This section describes how I searched for the strain along a shortest lattice vector under uniaxial stress at which the film height of GeSnSb4Te8 (single layer) equals 11.06 Å within 0.01 Å, with calculations at the PBE level in GPAW. Only -1, 0, +1 and +2 % can be used as settings.

Starting at +2 %, I obtain 10.94 Å. The value from the first run, taken at an end of the range, was too low. The settings left to try all lie on the same side of it. Of these, +1 % is next, with a result of 10.98 Å. A straight line through the last two runs reaches the target at about -1.0 %. The nearest available setting is -1 %, which gives 11.06 Å. That is close enough to the target of 11.06 Å, and no further runs were needed.